We search 10 crystals that contain calcium for one with a density of 4.05 g/cm³. A deviation of up to 0.10 g/cm³ is accepted. Each candidate is calculated in turn with LDA in CP2K. The mean atomic mass of all candidates is already available. It is listed below.

```
candidate	structure	mean atomic mass (u)
Ca5Si3	I4/mcm	35.58
CaS	rock salt	36.07
CaZn6CdS8	P-42m	50.08
CaSnI2F2	P4mm	75.10
Ca2Si2Te3S3	C2/m	61.53
CaCuSnO3	P4mm	45.06
Na2CaSe2	Ibam	48.80
CaZrI2O2	P4mm	69.52
CaMg2SbAs	P3m1	57.07
Ca3GeO	Imma	41.77
```

We use a rule from earlier results for crystals that contain calcium. In these crystals, the density mostly rises with the mean atomic mass. So a higher mean atomic mass points to a higher density. The first candidate is CaS. Its density comes out at 2.74 g/cm³. The value is too low. We therefore choose a crystal with a higher mean atomic mass. That crystal is CaZn6CdS8, with 50.08 u. It gives 4.05 g/cm³. This is within the tolerance of the target. This crystal is the one we were looking for.